**A target change in volume per atom among cadmium-doped crystals**

We want a crystal among 14 cadmium-doped crystals whose change in volume per atom is 1.033 % to within 0.100 %. Each candidate is calculated separately with r2SCAN in the unnamed code. The table lists the distance to the site's neighbours of each candidate, taken from earlier calculations.

| candidate | crystal structure | defect | mean distance to neighbours (Å) |
|---|---|---|---|
| MgAl2O4 | Cmcm | Cd-doped, cell of 70 atoms | 2.150 |
| Mg2TaPt3 | P4/mmm | Cd-doped, cell of 24 atoms | 2.845 |
| TiAlCu2 | Heusler | Cd-doped, cell of 32 atoms | 2.669 |
| ZrO2 | P2_1/c | Cd-doped, cell of 24 atoms | 2.282 |
| KNaLi6Pb2O8 | P1 | Cd-doped, cell of 36 atoms | 2.169 |
| ZnCu2GeS4 | I-42m | Cd-doped, cell of 40 atoms | 2.524 |
| MoP2 | Cmc2_1 | Cd-doped, cell of 36 atoms | 2.663 |
| CuBSe2 | I-42d | Cd-doped, cell of 40 atoms | 2.582 |
| Cu2HgGeS4 | Pmn2_1 | Cd-doped, cell of 32 atoms | 2.552 |
| Ga4In2Sb3P3 | Pmm2 | Cd-doped, cell of 24 atoms | 2.706 |
| AlAgO2 | Pna2_1 | Cd-doped, cell of 32 atoms | 2.152 |
| Al2In2AsP3 | Pmm2 | Cd-doped, cell of 32 atoms | 2.563 |
| ScAuSn | half-Heusler | Cd-doped, cell of 48 atoms | 2.865 |
| Al2GaB2N5 | R3m | Cd-doped, cell of 40 atoms | 2.071 |

Earlier results for cadmium-doped crystals show that those with a larger distance to the site's neighbours mostly have a smaller change in volume per atom. This guides the choice.

The first candidate is Cd-doped MoP2, with a change in volume per atom of 2.223 %. To bring the value down, the next choice has a larger distance to the site's neighbours: Cd-doped ScAuSn, with 2.865 Å, giving 0.553 %. A straight line through the last two results puts the target at a distance to the site's neighbours of about 2.807 Å. Of the remaining candidates, Cd-doped Mg2TaPt3 comes nearest (2.845 Å) and gives 0.983 %. This crystal is the match, and the search concludes.